We seek the pressure that brings the density of TaW3C2 (P6_3/mmc) to 16.660 g/cm³. The tolerance is 0.030 g/cm³. Calculations use PBEsol in GPAW. Calculations are available only at 0, 4, 8 and 12 GPa.

The search begins at 0 GPa, with a result of 16.438 g/cm³. The value so far is too low. Since pressure raises the density, the next run uses 4 GPa. It gives 16.650 g/cm³. The result lies within the tolerance. The search ends after two runs.